In this exercise, we search 11 crystals that contain indium for one with a transverse speed of sound of 1.78 km/s, to within 0.05 km/s. Each candidate is calculated separately with PBEsol in the unnamed code. Before starting, here is the mean atomic mass of every candidate:

| candidate | mean atomic mass (u) |
|---|---|
| AlGaIn2AsP3 (Cm) | 61.77 |
| ZnGaIn3CdO8 (R3m) | 51.43 |
| InCuSn (half-Heusler) | 99.03 |
| GaInCu2O4 (P-3m1) | 46.95 |
| InAgSe2 (P3m1) | 95.16 |
| Li2AlInSeS3 (P1) | 41.35 |
| ScInS2 (P6_3/mmc) | 55.97 |
| HfIn3N4 (Pm-3m) | 72.37 |
| Ba3In2Cl2O5 (I4/mmm) | 66.04 |
| AlGa3InSb5 (R3m) | 95.98 |
| InMoO4 (Cmmm) | 45.79 |

For crystals that contain indium, a higher mean atomic mass mostly goes with a lower transverse speed of sound, according to earlier results. This helps us decide which candidate to try.

First we calculate HfIn3N4 and obtain 2.67 km/s.

The value is too high, so we choose InCuSn, which has a higher mean atomic mass of 99.03 u. The calculation gives 1.79 km/s.

That is close enough to the target of 1.78 km/s, so the search ends with this crystal after two runs.